Which of these 12 crystals that contain indium has an elastic constant C12 of 117.5 GPa, within 3.0 GPa? Each candidate is calculated in turn, with PET-OMat-S in UPET.

The table lists the volume per atom of each candidate. The values come from earlier calculations.

<table>
<tr><th>candidate</th><th>volume per atom (Å³)</th></tr>
<tr><td>InCuPd2 (P3m1)</td><td>16.4</td></tr>
<tr><td>Ga2In2As3N (R3m)</td><td>23.1</td></tr>
<tr><td>TiNbInC (P-6m2)</td><td>15.6</td></tr>
<tr><td>InP (wurtzite)</td><td>26.4</td></tr>
<tr><td>GaIn5N6 (P31m)</td><td>15.3</td></tr>
<tr><td>YIn2Ru3 (P6/mmm)</td><td>19.5</td></tr>
<tr><td>In5As4N (I-4m2)</td><td>26.4</td></tr>
<tr><td>Sc4AlIn2N7 (R3m)</td><td>11.5</td></tr>
<tr><td>Ga2InAs3 (P3m1)</td><td>25.8</td></tr>
<tr><td>InCd2CuS4 (I-42m)</td><td>23.8</td></tr>
<tr><td>LuMgZn3In3 (P-4m2)</td><td>20.8</td></tr>
<tr><td>LiInTe2 (P3m1)</td><td>30.7</td></tr>
</table>

Earlier data on crystals that contain indium help here. Those with a larger volume per atom tend to have a lower elastic constant C12. So the volume per atom points to the next candidate. The first candidate is LuMgZn3In3. Its elastic constant C12 comes out at 42.5 GPa. Since the result is too low, the next candidate has a smaller volume per atom. This is Sc4AlIn2N7, with 11.5 Å³. Its result: 117.4 GPa. The result is within the tolerance. The search ends with this crystal.